To find which of 9 crystals of space group Cmmm has a density of 4.85 g/cm³ within 0.20 g/cm³, I calculated the candidates one by one using GPAW 26.7.0 at the PW91 level.

The following table gives the known mean atomic mass for every candidate.

| candidate | mean atomic mass (u) |
|---|---|
| TiGeO4 | 30.75 |
| HfSiO4 | 45.10 |
| SnSiO4 | 35.13 |
| HfGeO4 | 52.52 |
| ZrSiO4 | 30.55 |
| HfSi | 103.29 |
| TaSi | 104.52 |
| TiSiO4 | 23.32 |
| SiGeO4 | 27.45 |

For crystals of space group Cmmm, earlier results indicate that the density is mostly higher where the mean atomic mass is higher. I chose the candidates accordingly.

A first calculation for TaSi gave 10.91 g/cm³. To bring the value down, I chose TiSiO4, whose mean atomic mass is lower at 23.32 u. Its result was 4.13 g/cm³. From the last two results, a linear estimate pointed to a mean atomic mass of about 31.94 u. Among the remaining candidates, TiGeO4 was closest, with 30.75 u, and its result was 4.99 g/cm³. Its value matches the target of 4.85 g/cm³ within the tolerance, so this is the crystal I was looking for.